The mean nearest-neighbour distance of MgGeN2 (P3m1) is to be brought to 1.8832 Å, within 0.0010 Å, by choice of the biaxial strain in the (0001) plane. Runs at several settings are calculated with PET-OMAD-S in UPET. Runs can be performed at the following settings only: 0, +1, +2 and +3 %.

The first run is made at 0 %, and 1.8762 Å is obtained. It is known that stretching a crystal usually moves its atoms apart. With the current value too low, the search was therefore moved to +1 %, which gave 1.8836 Å.

This result is accepted, as it falls within the tolerance of the target. The search required two runs. Interpolation between the runs places exactly 1.8832 Å at about +0.95 %.